Finding the strain along [0001] under uniaxial stress at which Ga3In5Se6S2 (P3m1) reaches a chosen volume per atom

Using UPET 0.3.1 with PET-MAD-S 1.6+D3(BJ), several runs were made to find the strain along [0001] under uniaxial stress at which Ga3In5Se6S2 (P3m1) has a volume per atom of 26.93 Å³, allowing a difference of 0.03 Å³. It should be kept in mind that runs are possible only at -1.6, -0.8, 0, +0.8 and +1.6 %.

At 0 %, the first calculation gives 26.74 Å³. The current result is too low. From physics it is known that stretching a crystal usually gives it more volume. Following this, the next run used +0.8 % and gave 26.91 Å³. Since this lies within the tolerance, no further runs are needed.